We want to find the biaxial strain in its plane at which WSeS (single layer) has a band gap of 1.68 eV, give or take 0.04 eV. To do so, we run calculations with LAK in VASP. Only the following settings can be computed: 0, +0.8, +1.6 and +3.2 %.

The search opens at 0 %, with a result of 1.75 eV. The first run already used a setting at one end of the available range, and its result came out too high. That leaves only settings on one side to try, so the next run uses +0.8 %. It gives 1.56 eV. Two adjacent settings, 0 % and +0.8 %, produce results on opposite sides of 1.68 eV, but both are too far from it to count. The search therefore finds no suitable setting. The closest result belongs to 0 %, at 1.75 eV, and linear interpolation between the two puts the target near +0.29 %.